Finding the share of Al replaced by Sc that gives AlN (wurtzite) the wanted volume per atom

For AlN (wurtzite), I look for the share of Al replaced by Sc that brings the volume per atom to 11.43 Å³, with a tolerance of 0.04 Å³. Each run is a PET-OMAD-S calculation in UPET 0.3.1. For this question, I am limited to 0, 25, 50, 75 and 100 %.

The first run, at 75 %, gives 12.35 Å³. Since the result lies above the target and one run says nothing about the direction, I add a run at 50 %, which gives 11.45 Å³. That meets the target: at 50 % the value is 11.45 Å³.